The question is which of 10 crystals of space group R-3m has a minimum optical phonon frequency of 20.6 cm⁻¹, to within 5.0 cm⁻¹. The minimum optical phonon frequency is calculated for one candidate at a time with rev-vdW-DF2 in CP2K. The table below gives the mean nearest-neighbour distance of every candidate, taken from earlier calculations.

| candidate | mean nearest-neighbour distance (Å) |
|---|---|
| GaAlN2 | 2.0716 |
| Bi2Se3 | 2.9495 |
| CsSr4 | 4.2755 |
| Pb2SeS | 3.0574 |
| Bi2S3 | 2.8217 |
| YAlN2 | 2.2184 |
| Bi2TeS2 | 2.8993 |
| CaHfAs2 | 2.7912 |
| LuAgO2 | 2.1248 |
| Bi2Te3 | 3.1576 |

As a guide: in earlier results for crystals of space group R-3m, a larger mean nearest-neighbour distance usually came with a lower minimum optical phonon frequency. Starting with Bi2TeS2: 46.5 cm⁻¹. Since that is too high, Bi2Te3 is run next for its larger mean nearest-neighbour distance (3.1576 Å). It gives 40.8 cm⁻¹. On a straight line through the last two results, the target would lie at a mean nearest-neighbour distance of roughly 4.0730 Å. Among the remaining candidates CsSr4 comes closest, with 4.2755 Å. It gives 17.7 cm⁻¹. This crystal is the one sought, and the search ends.